Which of 11 crystals that contain fluorine has an isotopically pure lattice thermal conductivity at 300 K of 16.61 W/(m K), within 0.60 W/(m K)? The isotopically pure lattice thermal conductivity at 300 K is calculated with PBEsol in GPAW, one candidate at a time.

Below are the candidates with their Debye temperature, taken from earlier calculations.

```
candidate         structure  elastic Debye temperature (K)
MgF2                 rutile                          599.4
KF                rock salt                          331.9
KMgF3      cubic perovskite                          548.0
CdF2               fluorite                          312.8
CaClF                P4/nmm                          400.8
CaHgF4               P4/mmm                          295.6
Cs2NaInF6             Fm-3m                          257.8
CsCaF3     cubic perovskite                          332.9
CsMgF3     cubic perovskite                          394.9
RbMgF3     cubic perovskite                          469.0
AlF3                   R-3c                          635.7
```

We rely on a trend seen in crystals that contain fluorine. There, the isotopically pure lattice thermal conductivity at 300 K is mostly higher when the Debye temperature is higher. The trend applies only to crystals that contain fluorine. For the first candidate, RbMgF3, the isotopically pure lattice thermal conductivity at 300 K is 5.00 W/(m K). This is too low. The next candidate should have a higher Debye temperature. AlF3, at 635.7 K, gives 16.50 W/(m K). This crystal is the one we were looking for. The search ends after two runs.